I wanted the biaxial strain in the (0001) plane at which ScAuGe (P6_3mc) has an in-plane stress of -1.3 GPa, to within 0.3 GPa. To find it, I ran PBEsol in the unnamed plane-wave code. The only settings available for runs are -1, -0.5, +0.5 and +1 %.

Starting at +0.5 %, I get 1.4 GPa. The result so far is too high. Since more stretching needs more tensile stress, I moved to -0.5 %, which gives -1.4 GPa.

That meets the target: -0.5 %, with -1.4 GPa, after two runs. If I interpolate between runs, the setting for exactly -1.3 GPa is about -0.464 %.